How I picked one of the crystals of space group P3m1 for its shear modulus

To find which of 10 crystals of space group P3m1 reaches a shear modulus of 11.5 GPa (within 1.0 GPa), I ran PBE in VASP 6.6.1 on one candidate after another.

From earlier calculations I already had the volume per atom of each candidate:

| candidate | volume per atom (Å³) |
|---|---|
| Mg3HgSeS3 | 24.9 |
| Hg4Te2SeS | 32.8 |
| Al3PN2 | 13.5 |
| MgZnSeS | 23.4 |
| MgHgTe2 | 35.7 |
| ScAlP2 | 23.5 |
| HgSiAsN | 19.4 |
| Zn4Te2SeS | 25.7 |
| Ga3In3AsP5 | 24.1 |
| Cd4Te2SeS | 32.0 |

Among crystals of space group P3m1, a larger volume per atom has mostly gone with a lower shear modulus in earlier results. I relied on that when picking candidates.

For MgZnSeS, my first candidate, the shear modulus is 21.6 GPa.

Since the value is too high, the next choice is Zn4Te2SeS, whose volume per atom is larger at 25.7 Å³. The result is 23.9 GPa.

That result for Zn4Te2SeS goes against the trend, so the volume per atom alone doesn't decide it. I continued from this point. With the value too high, the next candidate is Hg4Te2SeS, with a larger volume per atom (32.8 Å³). It yields 12.2 GPa.

That matches 11.5 GPa, so this is the crystal I was after, found in three runs.